Target: a band gap of 1.70 eV for PH2SeC8F3 (P-1), within 0.04 eV. Variable: pressure. Method: HSE06+D3 in VASP. Runs are available only at 0, 1.5, 3 and 6 GPa.

Starting at 0 GPa, the calculation gives 2.13 eV. Run one sat at the edge of the available settings and came out too high. With one side left to search, 1.5 GPa is next. Result: 1.87 eV.

From a straight line through the two latest results, the target is expected near 2.5 GPa. At 3 GPa, the nearest setting available, the result is 1.68 eV. The target was 1.70 eV. This result is within tolerance, and the search stops here.